Question: at which biaxial strain in the (010) plane does the density of ZrSi5N8 (Pm) reach 3.411 g/cm³, within 0.010 g/cm³? Answered with PBE calculations in VASP. Only the settings -1.5, 0, +1.5 and +3 % are open for runs.

Starting at 0 %, the result is 3.491 g/cm³.

Current value: too high. It is known that stretching a crystal usually lowers its density. This points to +1.5 % as the next setting, and it gives 3.410 g/cm³. This is within the tolerance, so the search ends.